For Li (bcc), the share of Li replaced by Na is changed until the density is 0.71 g/cm³, within 0.02 g/cm³. All runs are done with PBEsol in VASP 6.6.1. Only the values 0, 16.7, 66.7, 83.3 and 100 % can be sampled in the calculations.

The starting point is 66.7 %. It gives 0.95 g/cm³.

The result is above the target. A single run cannot show the direction, so the next run is at 83.3 %. It gives 1.01 g/cm³.

A straight line through the last two runs reaches the target at about 0 %. The nearest available setting is 0 %, which gives 0.57 g/cm³.

From a straight line through the last two points, the target lies at about 27 %. The run at 16.7 % gives 0.70 g/cm³.

The value is within the tolerance. No further runs are needed. The search took four runs.